The task was to find the pressure at which the volume per atom of Sb (Pm-3m) reached 28.472 Å³, within 0.030 Å³. This was answered with calculations using AM05 in SIESTA. Runs could be carried out only at 0, 0.5, 1 and 1.5 GPa.

A first run was made at 0 GPa. It gave 28.951 Å³. So far the value had been too high. It is established that pressure lowers the volume per atom, so 0.5 GPa was chosen for the next run, and it gave 28.685 Å³.

Drawing a straight line through the last two results gave about 0.90 GPa for the target. The run at 1 GPa, the nearest possible setting, gave 28.465 Å³. This met the requirement, and no further runs were made.